Searching among crystals that contain molybdenum for a crystal with a chosen Debye temperature

Calculations at the PBEsol level in the unnamed plane-wave code are used here to find, one by one, which of 13 crystals that contain molybdenum has a Debye temperature of 424.3 K, within 10.0 K.

The mean atomic mass is already known for each candidate and is listed below.

| candidate | structure | mean atomic mass (u) |
|---|---|---|
| Al5RhWMo | P4/mmm | 64.70 |
| Mo2BAs | P-6m2 | 69.41 |
| TaMo | Cmmm | 138.45 |
| HfTi2MoSi4 | Pm | 60.31 |
| InMo3 | P4/mmm | 100.67 |
| ZrMoSi2 | R-3m | 60.84 |
| WMoSi2Ge2 | Cmmm | 80.20 |
| CoNi2Mo2Si4 | P3m1 | 53.40 |
| Zr3Mo2 | R-3m | 93.11 |
| TiAlMoC | P6_3mc | 45.70 |
| TaMoN2 | Imm2 | 76.23 |
| NbMo2 | P-3m1 | 94.94 |
| CuIrWMo | Pmm2 | 133.89 |

Guiding the choice is a rule from earlier results for crystals that contain molybdenum: as mean atomic mass rises, Debye temperature mostly falls. For the first candidate, HfTi2MoSi4, the Debye temperature comes out at 513.7 K. Since the result is too high, TaMoN2 is chosen next for its higher mean atomic mass of 76.23 u, and it gives 648.0 K. Against the rule of thumb, TaMoN2 lands further from the target, which shows that mean atomic mass alone does not decide. The search continues. Since the result is above the target, CuIrWMo is chosen next for its higher mean atomic mass of 133.89 u. Its result is 382.8 K. Too low. Next is InMo3, whose mean atomic mass of 100.67 u is lower, with a result of 359.4 K. This moved away from the target. Clearly mean atomic mass is not the only factor, as InMo3 shows, and the search continues. Since the result is too low, WMoSi2Ge2 is chosen next for its lower mean atomic mass of 80.20 u, and it gives 580.9 K. Next, NbMo2 is chosen, since its mean atomic mass of 94.94 u lies nearest to the 94.67 u given by a straight line through the last two results. It gives 429.2 K. Being within the tolerance, this crystal concludes the search.